### Searching crystals of space group Pm for a chosen effective hole mass

The search covers 10 crystals of space group Pm, looking for one with an effective hole mass of 0.453 mₑ, within 0.020 mₑ. Each candidate is calculated separately with LDA in VASP 6.6.1.

From earlier calculations, the band gap of each candidate is already known:

| candidate | band gap (eV) |
|---|---|
| Zn5CdHg2Te8 | 0.456 |
| Si5GeN8 | 4.073 |
| Zn3BeCd4Se8 | 0.842 |
| Zn3BeCd4S8 | 1.505 |
| Zn8Cd2TeSe4S5 | 0.855 |
| Mg3Zn4CdS8 | 2.052 |
| ScBiSb2Te6 | 0.343 |
| MgZnCd4Se3S3 | 0.973 |
| Mg3Cd5S8 | 1.644 |
| Zn3BeCd4Te8 | 0.976 |

Among crystals of space group Pm, a larger band gap has mostly gone with a larger effective hole mass in earlier results, and the search uses this to pick candidates.

For Mg3Zn4CdS8, the first candidate, the result is 0.543 mₑ.

The result is too high. Aiming lower, we pick a candidate with a smaller band gap, namely Mg3Cd5S8 with 1.644 eV, and obtain 0.451 mₑ.

This is the crystal the search was looking for, found after two runs.